### AlGaIn2O6 (P-6m2): determination of the biaxial strain in the (11-20) plane required for a specified density

The task is to find the biaxial strain in the (11-20) plane at which the density of AlGaIn2O6 (P-6m2) reaches 5.93 g/cm³, to within 0.01 g/cm³. Calculations with PBE in VASP are used to answer it. For this study, calculations are possible at -1.5, 0, +1.5 and +3 % and at no other setting.

A first calculation at -1.5 % yields 6.12 g/cm³.

With the current result too high, the search moves to +1.5 %, because stretching a crystal usually lowers its density. The new value is 5.93 g/cm³.

The target is met at +1.5 %, with 5.93 g/cm³. The search took two runs.